Which of 15 crystals of space group R3m has an effective hole mass of 0.32 mₑ, within 0.07 mₑ? The effective hole mass is calculated for one candidate at a time with PBEsol in GPAW.

The minimum direct gap of each candidate is known from earlier calculations. The table lists it.

| candidate | minimum direct gap (eV) |
|---|---|
| NaPCO | 3.2 |
| RbBrO3 | 3.6 |
| K4ZnAsP | 1.0 |
| VGaC2 | 1.4 |
| Sb3AsS3 | 1.8 |
| SiSnC2 | 2.1 |
| Be3CdSe3S | 2.5 |
| InBN2 | 0.8 |
| ZrGe2SnO6 | 2.7 |
| Cd5Te4Se | 0.4 |
| Tl3AsS3 | 0.7 |
| HfZnP2 | 1.4 |
| ScCdPS | 2.0 |
| VAlC2 | 1.4 |
| VInC2 | 1.2 |

Among crystals of space group R3m, those with a larger minimum direct gap mostly have a larger effective hole mass. Earlier results show this. The search uses it. The search starts with Be3CdSe3S. The result is 0.46 mₑ. The result is above the target, so a crystal with a smaller minimum direct gap comes next. This is ScCdPS, with 2.0 eV. Its result is 1.69 mₑ. The result for ScCdPS moved away from the target, against the rule of thumb. So the minimum direct gap is not all that counts. The search goes on. With the result too high, Cd5Te4Se is chosen for its smaller minimum direct gap of 0.4 eV. It yields 0.13 mₑ. A straight line through the last two results puts the target at a minimum direct gap of about 0.6 eV. Of the candidates left, Tl3AsS3 is closest, at 0.7 eV. It gives 0.36 mₑ. This is the crystal that was sought. The search ends.